### Locating, among crystals that contain selenium, a crystal of given elastic constant C11

The question here is which of 12 crystals that contain selenium has an elastic constant C11 of 57 GPa, to within 2 GPa. I calculated the elastic constant C11 of the candidates one after another with PET-OMAD-S, using UPET.

The following table gives the previously calculated volume per atom for each candidate.

| candidate | structure | volume per atom (Å³) |
|---|---|---|
| Zn2SeS | P3m1 | 20.8 |
| Mg2Cd6Se5S3 | R3m | 20.8 |
| Na3PSe3 | P2_13 | 24.3 |
| Be3CdSe2S2 | P3m1 | 18.0 |
| ZnHgSiSe4 | I-4 | 24.1 |
| HgPtTeSe | P4/mmm | 21.8 |
| HgCdSe2 | P3m1 | 28.5 |
| Hg4TeSe3 | P-43m | 30.3 |
| YVSe4 | I4_1/amd | 26.9 |
| ZnHgSeS | P3m1 | 23.7 |
| Zn3Te2Se | P3m1 | 26.1 |
| BeCdSeS | R3m | 20.6 |

Among crystals that contain selenium, a larger volume per atom has in earlier calculations mostly gone together with a lower elastic constant C11, and I relied on this to choose the next candidate. I started the search with Zn3Te2Se, whose elastic constant C11 came out as 92 GPa. That is too high. Moving to a larger volume per atom, I calculated Hg4TeSe3, whose volume per atom is 30.3 Å³, and found 57 GPa. The crystal thus meets the criterion, and the search was complete after two runs.